Suppose we want the volume per atom of Zr2TiPb3O9 (Amm2) to be 13.53 Å³, give or take 0.04 Å³. What biaxial strain in the (100) plane is needed? Calculations with PBE, using the unnamed plane-wave code, will tell us. Only the following settings are available for the runs: -4.5, -3, -1.5 and 0 %.

At 0 %, the first run comes out at 14.31 Å³. So far the value is too high. Since stretching a crystal usually gives it more volume, the next setting to try is -3 %, which gives 13.79 Å³.

Fitting a straight line to the last two runs puts the target at about -4.5 %. Running at the nearest available setting, -4.5 %, we obtain 13.53 Å³. This is within the tolerance, so the search ends here.

For reference, here are all of the runs from this example, in the order we made them.

| strain (%) | volume per atom (Å³) |
|---|---|
| 0 | 14.31 |
| -3 | 13.79 |
| -4.5 | 13.53 |